Exercise: search 10 crystals of space group P3m1 for an elastic constant C11 of 345 GPa. The tolerance is 10 GPa. We calculate one candidate at a time with MACE-MPA-0 in MACE.

Before starting, we collect the mean nearest-neighbour distance of each candidate. These results come from earlier calculations and appear in the table below.

```
candidate   mean nearest-neighbour distance (Å)
TiNbW3N5                                 2.1505
Pb4Te2SeS                                2.9897
MgCo2O3                                  1.9964
Al5NiCuPt2                               2.4949
GaInN2                                   2.0143
Zn2TeSe                                  2.5411
GeSiC2                                   1.9353
Zn4TeSeS2                                2.4118
InNi2AuSb                                2.6154
Co3Ni2Pd                                 2.4756
```

Earlier results give us a guide for crystals of space group P3m1. In them, the mean nearest-neighbour distance and the elastic constant C11 mostly move in opposite directions. So a larger mean nearest-neighbour distance points to a lower elastic constant C11.

1. A first calculation for TiNbW3N5 yields an elastic constant C11 of 681 GPa.
2. Too high. Next comes InNi2AuSb, with a larger mean nearest-neighbour distance of 2.6154 Å. It yields 157 GPa.
3. We draw a straight line through the last two results. It reaches the target near a mean nearest-neighbour distance of 2.4486 Å. The closest candidate left is Co3Ni2Pd (2.4756 Å), which gives 345 GPa.

That is close enough to 345 GPa. This crystal is our answer.